The task: find one of 12 crystals of space group Cc whose band gap is 1.9 eV, within 0.1 eV. We calculate candidates one by one with r2SCAN in VASP. The mean atomic mass of every candidate is already known. The table lists it.

| candidate | mean atomic mass (u) |
|---|---|
| HfGeN2O | 59.0 |
| AgHgPS3 | 72.6 |
| WSnO5 | 54.6 |
| AgHgAsS3 | 79.9 |
| Hf2N2O | 80.2 |
| SiGeSnTe6 | 109.4 |
| CdSiAsP | 61.6 |
| AgHgBiS3 | 102.3 |
| Cu2SiS3 | 41.9 |
| CdAgAsS3 | 65.2 |
| AgHgSbS3 | 87.7 |
| Nb2AsP | 72.9 |

The choice follows a trend from earlier results for crystals of space group Cc: a higher mean atomic mass mostly comes with a smaller band gap.

1. Candidate one is CdSiAsP. The calculation gives 1.5 eV.
2. We need a higher value, so we move to a lower mean atomic mass. WSnO5 has 54.6 u and gives 1.9 eV.

This crystal meets the target. No further calculation is needed.